Selection by transverse speed of sound among crystals of space group Imm2

The search concerns which of 11 crystals of space group Imm2 has a transverse speed of sound of 1.9 km/s to within 0.1 km/s. Candidates are evaluated one by one using MACE-MPA-0 in MACE. Values of the mean nearest-neighbour distance from earlier calculations are given below for all candidates.

| candidate | mean nearest-neighbour distance (Å) |
|---|---|
| MnCrTe2 | 2.83 |
| Al5As4P | 2.44 |
| Ti2NbCN2 | 2.12 |
| NbVO4 | 1.91 |
| MnCrSe2 | 2.67 |
| SiSn | 2.55 |
| Ti2AlAs | 2.59 |
| PdRh7Mo | 2.67 |
| CoNi3Rh | 2.47 |
| MnCrS2 | 2.49 |
| MgZnAl2Ga2O8 | 1.95 |

Among crystals of space group Imm2, a lower transverse speed of sound has mostly been found together with a larger mean nearest-neighbour distance in earlier work. The selection is guided accordingly.

For MnCrS2, chosen as the starting candidate, the transverse speed of sound is found to be 2.5 km/s.

Since this result is too high, a crystal with a larger mean nearest-neighbour distance is selected next: MnCrSe2, with 2.67 Å, which gives 2.1 km/s.

The target is estimated at a mean nearest-neighbour distance of about 2.76 Å by a straight line through the last two points, and MnCrTe2, with 2.83 Å, is the closest remaining choice. It gives 1.9 km/s.

This result is within the tolerance, so this crystal was identified as the one sought.